## Co3IrSi4 (R3): finding the biaxial strain in the (0001) plane that gives the wanted density

We want the density of Co3IrSi4 (R3) to be 9.005 g/cm³, give or take 0.010 g/cm³. The setting we change is the biaxial strain in the (0001) plane. Each run is a MACE-MPA-0 calculation in MACE. Only a fixed set of settings can be run: -3, -2, -1 and 0 %.

The first try is at -2 %, and it gives 8.915 g/cm³.

The last value was too low. Since stretching a crystal usually lowers its density, the right move is toward -3 %. The result there is 9.011 g/cm³.

At -3 %, the value is 9.011 g/cm³. That meets the target of 9.005 g/cm³. It took two runs.

Between the runs, interpolation gives about -2.94 % for exactly 9.005 g/cm³.